# Selecting from crystals of space group P-42m that contain oxygen by target effective electron mass

Calculations with PBE in the unnamed plane-wave code are run on one candidate at a time to find which of 8 crystals of space group P-42m that contain oxygen has an effective electron mass of 0.431 mₑ, within 0.020 mₑ.

Earlier calculations give the following band gap for each candidate.

| candidate | band gap (eV) |
|---|---|
| NaAgO | 0.7 |
| Ba3SrSn4O12 | 1.0 |
| ZrHf3O8 | 4.4 |
| BaSr3Sn4O12 | 1.4 |
| LiAgO | 0.8 |
| NaCa2LaTi4O12 | 1.9 |
| NaSrLaTi4PbO12 | 1.7 |
| NaLaTi4Pb2O12 | 1.8 |

Earlier results suggest that, within crystals of space group P-42m that contain oxygen, the effective electron mass is mostly larger where the band gap is larger. This informs the next choice.

1. Starting with ZrHf3O8, the calculated effective electron mass is 0.914 mₑ.
2. The last result is too high, so a crystal with a smaller band gap comes next: NaCa2LaTi4O12, at 1.9 eV. It gives 0.690 mₑ.
3. That is too high. The next candidate has a smaller band gap: NaAgO (0.7 eV), which gives 0.418 mₑ.

The result is close enough to the target, and the search among crystals stops here.